The aim of this numerical experiment is to find, among 11 crystals that contain magnesium, one whose effective electron mass is 1.670 mₑ within 0.010 mₑ. The effective electron mass is calculated with PBE+D3(BJ) in CP2K 2026.2, one candidate at a time. All calculations start from crystal structures that had been relaxed beforehand with PBEsol.

For each candidate, the minimum direct gap is already known from previous calculations, as the table shows.

| candidate | structure | minimum direct gap (eV) |
|---|---|---|
| Mg2As2O7 | C2/m | 3.14 |
| Mg2ZnCdO4 | Pmm2 | 2.10 |
| MgZn3SeS3 | R3m | 1.67 |
| MgSe2O5 | C2/c | 3.45 |
| MgZn2CdO4 | Cm | 0.89 |
| Mg2ZnO3 | C2/m | 3.41 |
| MgZn2TeSe2 | P3m1 | 0.84 |
| Mg2Al3GaO8 | Cm | 3.41 |
| Mg4SiSnO8 | I-4 | 2.91 |
| Mg2ZnCdO4 | R-3m | 1.79 |
| Mg2P2O7 | C2/m | 5.71 |

Since earlier results for crystals that contain magnesium show a larger effective electron mass mostly accompanying a larger minimum direct gap, this relation serves as a guide in the search.

1. The first candidate is MgZn2TeSe2, for which the effective electron mass comes out as 0.122 mₑ.
2. The result is below the target, so we continue with MgSe2O5, a candidate with a larger minimum direct gap (3.45 eV), and obtain 1.665 mₑ.

This lies within the tolerance around the target of 1.670 mₑ, so this crystal is the one sought, found after two runs.